### Matching a required minimum direct gap within crystals of space group P-6m2

For 9 crystals of space group P-6m2 I look for a minimum direct gap of 1.425 eV, allowing 0.080 eV. The minimum direct gap is calculated in SIESTA 5.4.2 with PBEsol, one candidate after another.

The formation energy of each candidate is known from earlier calculations and is listed below.

<table>
<tr><th>candidate</th><th>formation energy (eV/atom)</th></tr>
<tr><td>SrLiAs</td><td>-1.0220</td></tr>
<tr><td>Ca3SeS2</td><td>-2.2036</td></tr>
<tr><td>LuY2ScO6</td><td>-3.7015</td></tr>
<tr><td>Lu2ScGaO6</td><td>-3.2326</td></tr>
<tr><td>Lu2GaInO6</td><td>-2.7257</td></tr>
<tr><td>YCuSO</td><td>-1.6425</td></tr>
<tr><td>CaLiAs</td><td>-0.9568</td></tr>
<tr><td>BaLiAs</td><td>-1.0349</td></tr>
<tr><td>Sc3GaN4</td><td>-1.7243</td></tr>
</table>

I choose candidates with the help of earlier results for crystals of space group P-6m2: in these, the formation energy and the minimum direct gap mostly move in opposite directions, so a higher formation energy points to a smaller minimum direct gap.

Beginning with BaLiAs, I get 0.611 eV.

Too low. I therefore pick Sc3GaN4, whose formation energy is lower at -1.7243 eV/atom, and obtain 1.375 eV.

This crystal meets the target of 1.425 eV, so the search ends here.